## Search over biaxial strain in the (001) plane for a given mean nearest-neighbour distance of Zr3HfO8 (P-4m2)

This search determines the biaxial strain in the (001) plane that gives Zr3HfO8 (P-4m2) a mean nearest-neighbour distance of 2.057 Å within 0.001 Å. Each run is a PET-OMAD-S calculation in UPET. Results can be obtained for -0.8, 0, +0.8 and +1.6 %, and for no setting in between or beyond.

Starting at 0 %, the result is 2.065 Å.

The value so far is too high. Since stretching a crystal usually moves its atoms apart, the next setting is -0.8 %, which gives 2.057 Å.

The result lies close enough to the target of 2.057 Å, so no further run is needed.